The aim is to find, among 10 crystals that contain arsenic, a crystal whose maximum zone-centre phonon frequency without LO shift is 435 cm⁻¹ within 20 cm⁻¹. Each candidate is calculated in turn with LDA in CP2K. Earlier calculations give the mean nearest-neighbour distance of each candidate, as listed below.

| candidate | structure | mean nearest-neighbour distance (Å) |
|---|---|---|
| AlGa2SbAs2 | Imm2 | 2.4806 |
| LaSb2As3 | P-6m2 | 2.8985 |
| In4SbAs2P | Pmm2 | 2.5990 |
| ZrCoAs | half-Heusler | 2.4787 |
| GaBSbAs | P3m1 | 2.2413 |
| Al3Ga3SbAs5 | P3m1 | 2.4484 |
| GaCuAsCl | R3m | 2.4930 |
| FeSbAs | Pmn2_1 | 2.3893 |
| Cd2AsBr | P3m1 | 2.6098 |
| BAs | P6_3/mmc | 1.9264 |

Earlier results for crystals that contain arsenic show that those with a larger mean nearest-neighbour distance mostly have a lower maximum zone-centre phonon frequency without LO shift, and this guides the choice. The first candidate is Cd2AsBr, and its maximum zone-centre phonon frequency without LO shift comes out as 211 cm⁻¹. The result is too low. Next is FeSbAs, whose mean nearest-neighbour distance is smaller at 2.3893 Å, and it gives 321 cm⁻¹. Linear estimate from the last two results: a mean nearest-neighbour distance of about 2.1608 Å. The closest remaining candidate is GaBSbAs, at 2.2413 Å, giving 722 cm⁻¹. No untried candidate has a mean nearest-neighbour distance between 2.2413 Å and 2.3893 Å, which is where the results so far and the search rule put the wanted crystal. The search therefore stops. Its closest result was 321 cm⁻¹, for FeSbAs.